### Which of the crystals of space group I4/mcm has the density of states near the Fermi level I am after

I want to find which of 8 crystals of space group I4/mcm has a density of states near the Fermi level of 0.670 states/eV per atom, within 0.020 states/eV per atom. I calculate the density of states near the Fermi level for one candidate at a time with PBEsol in GPAW 26.7.0. Geometries: relaxed earlier with r2SCAN, then kept fixed for these calculations. Candidates with their mean atomic mass, known in advance:

```
candidate  mean atomic mass (u)
Zr2Ni                     80.38
Hf2Co                    138.64
RuSn2                    112.83
CoMo2                     83.61
Ta2Co                    140.28
InAgSe2                   95.16
Ta2Ni                    140.20
V2Co                      53.61
```

For crystals of space group I4/mcm, earlier results suggest that when the mean atomic mass is higher, the density of states near the Fermi level is mostly lower. That guides my next pick.

The first candidate is CoMo2, and its density of states near the Fermi level comes out as 1.075 states/eV per atom.

To bring the value down I chose RuSn2, whose mean atomic mass of 112.83 u is higher. Its result is 0.684 states/eV per atom.

Close enough to 0.670 states/eV per atom. This is the one.